For LuCoRh (Imma), the biaxial strain in the (001) plane required to bring the mean nearest-neighbour distance to 2.600 Å, within 0.003 Å, was established by a series of PBEsol calculations with the unnamed code. Only the settings -3, -1.5, 0, +1.5 and +3 % could be sampled in the calculations.

A value of 2.622 Å resulted from the initial run at 0 %. The value obtained so far was too high. Since stretching a crystal usually moves its atoms apart, the search moved to −3 %, which gave 2.579 Å.

Linear estimation from the last two runs gives approximately −1.5 %. The calculation was therefore performed at −1.5 %, the nearest setting available, and gave 2.600 Å. This is within the tolerance, and the search was therefore ended.